The question is which of 11 crystals of three elements reaches a band gap of 4.899 eV, within 0.200 eV. We answer it by calculating one candidate after the other with HSE06@PBE in GPAW. We did not relax the structures with the same method: that step had already been done with r2SCAN.

Before any calculation, we already know the mean atomic mass of each candidate, as listed below.

```
candidate         structure  mean atomic mass (u)
CdSnO3                  R-3                 55.82
AlB3N4               P6_3mc                 14.43
LiTaO3                 R-3c                 47.18
Y3AlF12               Im-3m                 32.60
InAlN2                   Cm                 42.45
GaIn2P3                Imm2                 65.38
Y3CCl5                P-62m                 50.66
K3MoBr6               Fm-3m                 69.27
SrGe2O5                 P-1                 39.11
LuNbO4                 Cmmm                 55.31
NaTaO3     cubic perovskite                 50.39
```

To choose the next candidate, we use a trend seen in earlier results for crystals of three elements: where the mean atomic mass is higher, the band gap is mostly smaller.

1. The first candidate is Y3CCl5, and its band gap comes out as 1.936 eV.
2. We fall short of the target, so the next candidate is Y3AlF12, with a lower mean atomic mass of 32.60 u. Its result is 8.803 eV.
3. Joining the last two results by a straight line, we expect the target at a mean atomic mass near 42.87 u. The closest remaining candidate is InAlN2 (42.45 u), which gives 2.262 eV.
4. By a straight-line estimate, we want a mean atomic mass of about 38.48 u. The remaining candidate closest to this is SrGe2O5, at 39.11 u, and it gives 4.205 eV.

With four runs completed, the search has found nothing, and it is worth seeing why it stops. The rule guiding the search, applied to the results so far, calls for a mean atomic mass between 32.60 u and 39.11 u when aiming at 4.899 eV. No untried candidate falls between those values. The closest we came was 4.205 eV, for SrGe2O5.